## NaCoO2 (R-3m): adjusting the strain along [1-100] under uniaxial stress to reach a given mean nearest-neighbour distance

We want to know the strain along [1-100] under uniaxial stress for which the mean nearest-neighbour distance of NaCoO2 (R-3m) comes to 2.0143 Å within 0.0004 Å. Calculations with PBEsol, carried out in VASP 6.6.1, will tell us. Keep in mind that runs are available only at -1, -0.5, 0, +0.5 and +1 %, so the answer has to be one of these values.

A first run at +0.5 % gives a value of 2.0229 Å. Since the value is too high and stretching a crystal usually moves its atoms apart, there is no need to test settings on the other side. The next run, at 0 %, produces 2.0225 Å.

The last step went in the right direction but not far enough, so we go on to −0.5 %, which gives 2.0184 Å. If we draw a straight line through the two most recent results, it meets the target near −1.00 %. We therefore run at −1 %, the closest setting we can use, and get 2.0145 Å. That is close enough to the target of 2.0143 Å, and the search stops after four runs.

The table below lists every run described above, in the order in which it was carried out.

```
strain (%)  mean nearest-neighbour distance (Å)
0.5                                      2.0229
0                                        2.0225
−0.5                                     2.0184
−1                                       2.0145
```